Selecting from films that contain indium by surface energy

Which of 12 films that contain indium has a surface energy of 0.698 J/m², within 0.050 J/m²? We calculate the surface energy for one candidate at a time, with r2SCAN in the unnamed code.

Earlier calculations give the mean nearest-neighbour distance of each candidate. The table lists them.

| candidate | crystal structure | film | mean nearest-neighbour distance (Å) |
|---|---|---|---|
| GaInO3(0001) | R-3 | 19.1 Å | 1.981 |
| GaInP2(11-20) | R-3m | 7.5 Å | 2.419 |
| Al3InN4(11-20) | P3m1 | 8.0 Å | 1.874 |
| GaIn4Sb3As2(010) | Cm | 6.7 Å | 2.650 |
| InP(001) | rock salt | 10.9 Å | 2.693 |
| Al2GaInSbAs3(010) | Cm | 4.2 Å | 2.451 |
| In5Sb2P3(11-20) | R3m | 8.7 Å | 2.619 |
| In2CuAsSe2(100) | I-4m2 | 8.4 Å | 2.503 |
| AlGa2InSb4(11-20) | R3m | 6.6 Å | 2.675 |
| AlIn4Sb5(010) | Cm | 6.9 Å | 2.769 |
| Al2GaInN4(100) | I-4 | 11.3 Å | 1.883 |
| CrIn2TeO8(010) | Cmmm | 6.9 Å | 1.955 |

Earlier results for films that contain indium show that those with a larger mean nearest-neighbour distance mostly have a lower surface energy. We use this to guide the choice. Al3InN4(11-20) goes first. It gives 1.850 J/m². This is too high. So we pick a crystal with a larger mean nearest-neighbour distance: GaInP2(11-20), with 2.419 Å. It gives 0.492 J/m². Too low. GaInO3(0001) has a smaller mean nearest-neighbour distance, 1.981 Å. Its result is 1.335 J/m². The search ends here without a match. The results so far and the search rule place the wanted mean nearest-neighbour distance between 1.981 Å and 2.419 Å. No untried candidate falls in that range. The closest result is that of GaInP2(11-20), with 0.492 J/m².